Calculations with PBEsol in GPAW 26.7.0, done one candidate at a time, are used to find which of 13 crystals that contain tantalum has a formation energy of -1.09 eV/atom within 0.08 eV/atom.

Each candidate's mean atomic mass, known beforehand, is given in the following table.

```
candidate,mean atomic mass (u)
Ti2TaCu3 (P3m1),77.89
TaNb5P6 (Pmm2),69.28
TaVS5 (I4mm),56.03
HfTaVC3 (P3m1),74.40
Sr2ScTaO6 (Pmm2),49.71
ScTaIn2As2 (F222),100.90
TiTaGe2O6 (Fm-3m),47.01
TaNbMo6 (P4/mmm),106.19
HfTiTaSi6 (P2),63.98
TaW3N4 (Pmm2),98.56
TaNbP2 (Imm2),83.95
TaWSiC (C2/m),101.22
Ta5W (P2/m),181.43
```

Within crystals that contain tantalum, earlier results link a higher mean atomic mass to a higher formation energy in most cases, which guides the choice of candidates.

For Sr2ScTaO6, the first candidate, the calculation gives -3.21 eV/atom. Since the result falls short of the target, TaNbMo6 follows, its mean atomic mass being higher at 106.19 u. The result is -0.10 eV/atom. From a linear estimate the target lies near a mean atomic mass of 88.21 u. Among the candidates left, TaNbP2 at 83.95 u is closest. It returns -1.07 eV/atom. With this result, the crystal sought has been found, and the search stops after three runs.